Out of 9 crystals that contain titanium, which one has a mean nearest-neighbour distance of 2.18 Å (within 0.03 Å)? To find out, we calculated the mean nearest-neighbour distance for the candidates one after the other, using PBE in VASP 6.6.1. Here is the mean atomic mass of each candidate, which is known before the search starts.

```
candidate  structure  mean atomic mass (u)
HfTiN           Cmmm                  80.1
TiSb2         I4/mcm                  97.1
BaTiAl2O6       Imm2                  33.5
TiNi4W          C2/m                  77.7
Ca2TiRuO6       I4/m                  32.5
TiNbN2         P-3m1                  42.2
TiZnPt2      Heusler                 125.9
Ti3GeO8           C2                  28.7
Ti4AlInO2      P-6m2                  45.7
```

Previous results for crystals that contain titanium suggest that the mean atomic mass and the mean nearest-neighbour distance tend to rise together: a higher mean atomic mass mostly means a larger mean nearest-neighbour distance. We let this guide our choice. First we calculated TiNi4W: 2.56 Å. This is higher than we want, so we went to Ti4AlInO2, whose mean atomic mass of 45.7 u is lower. We get 2.32 Å. This is too high, so next we tried a crystal with a lower mean atomic mass: Ca2TiRuO6, whose mean atomic mass is 32.5 u. It gives 2.06 Å. A linear estimate based on the last two results gives a mean atomic mass of about 38.6 u. Of the remaining crystals, TiNbN2 is closest at 42.2 u, and its result is 2.17 Å. So this is the crystal we were looking for.